# Screening crystals of the Cu3Au type by longitudinal speed of sound

Which of 8 crystals of the Cu3Au type comes to a longitudinal speed of sound of 5.7 km/s, give or take 0.1 km/s? To find out, PW91 calculations in GPAW 26.7.0 are run for one candidate at a time. The mean atomic mass of every candidate is already known and is listed below.

\begin{tabular}{lr}
\hline
candidate & mean atomic mass (u) \\
\hline
YPt3 & 168.5 \\
LuAl3 & 64.0 \\
YPb3 & 177.6 \\
Al3Rh & 46.0 \\
NiMo3 & 86.6 \\
LiAl3 & 22.0 \\
PtMo3 & 120.7 \\
ScAl3 & 31.5 \\
\hline
\end{tabular}

The choice is guided by earlier results for crystals of the Cu3Au type, in which the longitudinal speed of sound mostly falls as the mean atomic mass rises.

The first candidate is YPt3, with a calculated longitudinal speed of sound of 4.1 km/s. That is too low, so a crystal with a lower mean atomic mass is chosen next: PtMo3, whose mean atomic mass is 120.7 u. It gives 5.7 km/s. This meets the target of 5.7 km/s within the tolerance, so this crystal is the match, after two runs.